This search identifies, among 11 crystals that contain phosphorus, a crystal whose effective electron mass equals 0.39 mₑ within 0.02 mₑ, calculating one candidate at a time (PBE+D3, CP2K). Structures were relaxed beforehand with PBE.

The band gap of each candidate is known from earlier calculations, as listed below.

```
candidate   structure  band gap (eV)
NaGe3P3        Pmc2_1           1.14
ZnAgP2HO7         P-1           2.60
AlGa4In3P8         Pm           0.97
Al2B3PN4         Imm2           0.98
Li2ZnCdP2         R3m           0.84
Al5As4P           R3m           1.56
Al4AsP3           R3m           1.39
B2PN            P-4m2           0.52
LiZnP2HO7         P-1           4.51
GaB4P5             Cm           0.52
Ga2In3P5        I-4m2           0.69
```

Guided by earlier results, in which crystals that contain phosphorus with a larger band gap mostly show a larger effective electron mass, the search proceeds accordingly.

We start with B2PN, whose effective electron mass comes out as 0.30 mₑ.

Too low. A larger band gap is needed, so NaGe3P3 (band gap 1.14 eV) is calculated, giving 0.40 mₑ.

This crystal meets the target of 0.39 mₑ, ending the search after two runs.